**Finding the right share of Sn replaced by Si for a target density of Ca3SnO (Pm-3m)**

Using MACE-MPA-0 in MACE 0.3.16, we search for the share of Sn replaced by Si that gives Ca3SnO (Pm-3m) a density of 2.53 g/cm³, within a tolerance of 0.06 g/cm³. In this set of calculations, runs are possible at 0, 25, 50, 75 and 100 % and nowhere in between.

A first run at 75 % comes out at 2.82 g/cm³. That is too high, and one run cannot tell us which way to go, so we try 25 % next. It gives 3.39 g/cm³. That step went the wrong way, so we try 100 %, on the other side. It gives 2.52 g/cm³. That is within the tolerance, so the search ends here after three runs. Between the runs, interpolation suggests 2.53 g/cm³ is reached precisely at about 99.2 %.